The question addressed here is which share of S replaced by Te yields a density of 5.45 g/cm³ for Zn6SeS5 (P-4m2), within 0.06 g/cm³. It is answered by LDA calculations in CP2K. Only the settings 0, 40, 60, 80 and 100 % could be sampled in the runs.

The search is started at 0 %, which yields 4.55 g/cm³. A value that was too low was obtained at the extreme setting used first, so that only one side of the range was left to be searched. The calculation with 60 % gave 5.44 g/cm³. Since the deviation from 5.45 g/cm³ is within the tolerance, this setting was accepted and the search was terminated after two runs.